The goal is a band gap of 5.489 eV for SiO2 (rutile), within 0.020 eV, by adjusting the strain along [001] under uniaxial stress. The runs below were done with LDA in GPAW 26.7.0. The atomic positions and cell shapes were taken from a prior PBEsol relaxation. Runs can be set up at -3, -2, -1 and 0 %, but not at any setting other than these.

The first run, at 0 %, gives 5.118 eV. At an end of the range, the first value was too low. There is nothing further out to try, so the search steps inward to -2 %, where the value is 5.378 eV. The linear estimate from the last two runs is about -2.9 %. The nearest setting I can use is -3 %, and it gives 5.503 eV. That is within tolerance of the target, so the search stops here.